## Searching crystals of space group I-4 for a target longitudinal speed of sound

The aim is to find a crystal among 13 crystals of space group I-4 whose longitudinal speed of sound is 3.19 km/s, accurate to 0.10 km/s. Candidates are run one at a time with PBE in CP2K.

The following table lists the candidates together with their mean atomic mass, known beforehand.

```
candidate   mean atomic mass (u)
GaPO4                      27.45
ZnIn2Se4                   87.27
ZnGaInTe4                 108.62
Li2AlInSe4                 58.95
ZnGa2Se4                   74.39
WMoPb2O8                   68.52
InPS4                      45.67
BPO4                       17.63
YNbGe2O8                   37.92
AuPS4                      59.36
SiGeO4                     27.45
ZnAl2Se4                   62.18
Cd2SiGeAs4                 78.15
```

The choice is guided by earlier results for crystals of space group I-4, in which candidates with a higher mean atomic mass mostly have a lower longitudinal speed of sound.

For SiGeO4, the first candidate, the calculated longitudinal speed of sound is 4.57 km/s. This is above the target, so we move to a crystal with a higher mean atomic mass, namely Li2AlInSe4 (58.95 u), which gives 3.79 km/s. The linear estimate from the last two results is a mean atomic mass of about 83.18 u. The closest remaining candidate is ZnIn2Se4, at 87.27 u, which gives 3.24 km/s. That makes this the crystal we were after, and the search is complete.